Task: among 10 crystals of four elements, find one with a mean nearest-neighbour distance of 2.4785 Å (tolerance 0.0400 Å). Method: PBE, in GPAW 26.7.0, one candidate per run. Each candidate, with its mean atomic mass, which is already known:

```
candidate	structure	mean atomic mass (u)
AlGa3P2N2	Cmm2	41
NaLaHf2O6	P4/mmm	61
BaLaAlO4	I4mm	52
Zn2GeP2I2	C2	74
Ba3Sr3Pb2S2	P-4m2	115
Cs2MnFeS4	Imm2	63
InBSbAs	R3m	81
Sc2GeTe3Se	Imm2	89
Sn3PbTe2Se2	I4/mmm	122
GeSnSb4Te8	C2/m	121
```

Among crystals of four elements, a higher mean atomic mass has mostly gone with a larger mean nearest-neighbour distance in earlier results. The choice of candidate follows this trend.

First candidate: Sc2GeTe3Se, with a mean nearest-neighbour distance of 2.7799 Å.

Too high, so a crystal with a lower mean atomic mass is next: Cs2MnFeS4, with mean atomic mass 63 u. It gives 2.5061 Å.

The result matches the target 2.4785 Å, so this is the crystal looked for. The search stops after two runs.